At what thickness of a film with (11-20) faces does the electron affinity of Zn2SeS (P3m1) come to 3.392 eV, give or take 0.020 eV? This search answers the question with HSE06+D3(BJ)-ATM calculations run in the unnamed code. All calculations start from structures previously relaxed with PBE. Runs are available at 4, 5.9, 7.9 and 9.9 Å and at no other settings.

The first run, at 4 Å, gives 2.902 eV.

With the starting setting at the edge of what is available and its result below the target, the search can only proceed in one direction. It moves to 5.9 Å, where the calculation returns 3.240 eV.

The last step did not go far enough, although its direction was right. A run further along, at 9.9 Å, yields 3.392 eV.

This is within the tolerance, so the search is complete.